I sought, among 12 crystals of two elements, a crystal with an electronic permittivity of 5.0 within 0.3. The electronic permittivity was computed with PBE+D3 in VASP 6.6.1, one candidate at a time.

From earlier calculations, the minimum direct gap of each candidate is already known. I list these values in the following table.

| candidate | minimum direct gap (eV) |
|---|---|
| MgF2 (fluorite) | 6.9 |
| AlN (rock salt) | 5.6 |
| BP (zinc blende) | 3.4 |
| GaP (zinc blende) | 1.7 |
| BeCl2 (fluorite) | 2.1 |
| AlN (wurtzite) | 4.2 |
| SrF2 (fluorite) | 6.9 |
| BeCl2 (CdI2 type) | 6.3 |
| NaCl (rock salt) | 5.1 |
| NaBr (rock salt) | 4.2 |
| BeCl2 (Ibam) | 6.8 |
| CdF2 (fluorite) | 3.5 |

For crystals of two elements, previous results indicate that the electronic permittivity is mostly lower when the minimum direct gap is larger. This tells me which candidate to take next.

A first calculation, for BeCl2 (CdI2 type), gives 3.5. This is too low, so I turned to a crystal with a smaller minimum direct gap: AlN (rock salt), whose minimum direct gap is 5.6 eV. It gives 5.1. The calculation for AlN (rock salt) gives 5.1, which satisfies the target. I needed two runs in all.